I want the biaxial strain in the (001) plane at which Cu2HgSnSe4 (I-42m) has a density of 6.44 g/cm³, to within 0.01 g/cm³. The runs are PBEsol calculations in GPAW. Runs are possible at -1.2, 0, +1.2 and +2.4 % only, so I have to work with those points.

At 0 % the first run gives 6.52 g/cm³. Stretching a crystal usually lowers its density. With the current value too high, that points me to +1.2 %, and the run there gives 6.48 g/cm³. Drawing a straight line through the last two results, I expect the target near +2.4 %. I run the closest setting, +2.4 %, and get 6.44 g/cm³. This is close enough to 6.44 g/cm³, and the search ends.